# Finding a crystal with a target surface energy among films with (11-20) faces

Here we search among 14 films with (11-20) faces for a crystal with a surface energy of 1.7 J/m², give or take 0.1 J/m². Each candidate is calculated separately with SevenNet-l3i5 in SevenNet.

For each candidate we also know the mean nearest-neighbour distance from previous calculations. These values are collected in the following table.

| candidate | crystal structure | film | mean nearest-neighbour distance (Å) |
|---|---|---|---|
| RbScO2(11-20) | P6_3/mmc | 6.6 Å | 2.188 |
| La2ScAlO6(11-20) | R-3 | 11.2 Å | 2.019 |
| CoRuSi2Sb2(11-20) | R3m | 8.3 Å | 2.393 |
| NbSiC2(11-20) | P3m1 | 4.8 Å | 1.897 |
| AlGaInAs3(11-20) | P3m1 | 4.2 Å | 2.475 |
| Mg2SeS(11-20) | P3m1 | 6.2 Å | 2.450 |
| YAgF4(11-20) | R-3m | 4.0 Å | 2.209 |
| ScInO3(11-20) | R3c | 5.4 Å | 2.049 |
| KYF4(11-20) | R-3m | 7.9 Å | 2.271 |
| In5As4P(11-20) | R3m | 4.3 Å | 2.623 |
| MgAlInO4(11-20) | R3m | 8.2 Å | 1.928 |
| ZrWC(11-20) | P3m1 | 7.8 Å | 2.119 |
| ZrVWC2(11-20) | R3m | 4.6 Å | 2.056 |
| Ga2SbAs(11-20) | P3m1 | 4.2 Å | 2.457 |

For films with (11-20) faces, earlier results suggest that a larger mean nearest-neighbour distance usually goes together with a lower surface energy. This gives us a useful hint about which candidate to try next. Our first choice is YAgF4(11-20). Its surface energy turns out to be 0.2 J/m². That falls short of the target, so we move to a smaller mean nearest-neighbour distance and calculate NbSiC2(11-20) (1.897 Å). The result is 1.6 J/m². So this is the crystal we were looking for, with a result close enough to 1.7 J/m². The search took two runs.